# Screening films with (110) faces for a target ionisation energy

Sought among 16 films with (110) faces: an ionisation energy of 4.87 eV, within 0.10 eV. Candidates are calculated one at a time with r2SCAN+rVV10 in VASP 6.6.1. Prior structure relaxation: PBE. Earlier calculations give the band gap of each candidate:

```
candidate       crystal structure                    film  band gap (eV)
BSb(110)              zinc blende                   7.5 Å          0.381
AlAs(110)             zinc blende                  12.2 Å          1.326
YScN2(110)                 P4/mmm                  11.8 Å          0.446
Sn(110)                   diamond         9.4 Å, H-capped          0.619
HfSnO4(110)                  C2/m                  11.3 Å          2.840
C(110)                    diamond        11.4 Å, H-capped          2.412
BP(110)                         –  11 Å, P at the surface          0.504
SiO2(110)                  C222_1                  13.2 Å          2.072
Y2Sc2InN5(110)             I4/mmm                   4.7 Å          0.615
HfO2(110)                I4_1/amd                   7.1 Å          3.844
AlHO2(110)                   Pnma                   6.9 Å          3.725
In2Se3(110)                  Imm2                   7.7 Å          1.812
MgO(110)                rock salt                   9.0 Å          2.513
TiC(110)              zinc blende                  11.7 Å          0.326
NbN(110)                   I4_1md                   7.2 Å          0.202
ScN(110)                rock salt                  16.0 Å          0.408
```

Among films with (110) faces, those with a larger band gap have mostly had a higher ionisation energy in earlier results, which guides the search.

For HfO2(110), the first candidate, ionisation energy is 6.24 eV.

Above the target, so a smaller band gap is tried next. MgO(110), at 2.513 eV, gives 4.92 eV.

Close enough to 4.87 eV, so this is the crystal sought.